**Matching a wanted band gap within crystals that contain calcium**

LDA calculations in Quantum ESPRESSO, one candidate at a time, are used to find which of 10 crystals that contain calcium has a band gap of 4.3 eV to within 0.2 eV. Geometry relaxation was done separately, with PBEsol.

The table lists the mean atomic mass, known beforehand, for each candidate.

| candidate | structure | mean atomic mass (u) |
|---|---|---|
| Ca2AsCl | P3m1 | 47.6 |
| Ca2IN | R-3m | 55.3 |
| Rb3Ca2Cl7 | I4/mmm | 48.7 |
| CaAuAs | P6_3/mmc | 104.0 |
| CaHf2PbO6 | Amm2 | 70.0 |
| CaTi2GeO6 | Fm-3m | 30.4 |
| Ca6As2PI3 | C2/m | 66.8 |
| Ca2SiO4 | I4/mmm | 24.6 |
| CaZnTeSe | R3m | 78.0 |
| CaGe2 | Cmmm | 61.8 |

In earlier results for crystals that contain calcium, mean atomic mass and band gap mostly move in opposite directions: a higher mean atomic mass goes with a smaller band gap. The next candidate is chosen on that basis.

First candidate: CaGe2, band gap 0.0 eV.

The result is too low. Moving to a lower mean atomic mass, Ca2SiO4 at 24.6 u gives 4.2 eV.

Ca2SiO4 is within tolerance (4.2 eV). Total: two runs.